At which biaxial strain in the (0001) plane does the maximum zone-centre phonon frequency without LO shift of Be (hcp) reach 710 cm⁻¹, within 1 cm⁻¹? Calculations with PBEsol in Quantum ESPRESSO can answer this. Runs were possible at a fixed set of settings only. These were -1.6, -0.8, 0, +0.8 and +1.6 %.

The first run is at +1.6 %. It gives 694 cm⁻¹.

The search began at an extreme setting. The result came out too low. Only settings on one side can raise it, so +0.8 % is next. The new value is 699 cm⁻¹.

A linear estimate puts the target at roughly -0.96 %. We try -0.8 %, the nearest setting, and get 710 cm⁻¹.

That meets the target of 710 cm⁻¹, so the search is over.